### Share of Ga replaced by Al as a control parameter for the volume per atom of GaAs (zinc blende)

We want to find the share of Ga replaced by Al at which GaAs (zinc blende) has a volume per atom of 23.53 Å³, to within 0.02 Å³. The calculations are done with PBEsol in CP2K 2026.2. In this protocol, the allowed settings are fixed to 0, 25, 50, 75 and 100 %. Intermediate settings cannot be run.

Run 1 is made at 50 %. Result: 23.38 Å³. The value is below the target. A single run does not show the direction, so we try 75 % next and obtain 23.46 Å³. A straight line through the last two runs reaches the target at about 97 %. The nearest available setting is 100 %, which gives 23.52 Å³. That is close enough to the target, and no further run is needed.